For MoGe (P2_13), the biaxial strain in the (001) plane is adjusted until the volume per atom comes to 15.76 Å³, within 0.02 Å³. The volume per atom is calculated with MACE-MPA-0 in MACE 0.3.16. Runs are available only at -1, 0, +1 and +2 %.

Run one is at 0 % and gives 15.65 Å³.
So far the result is too low. Because stretching a crystal usually gives it more volume, the search moved to +1 %. That run gave 15.77 Å³.
This value lies close enough to the target of 15.76 Å³. The search is complete.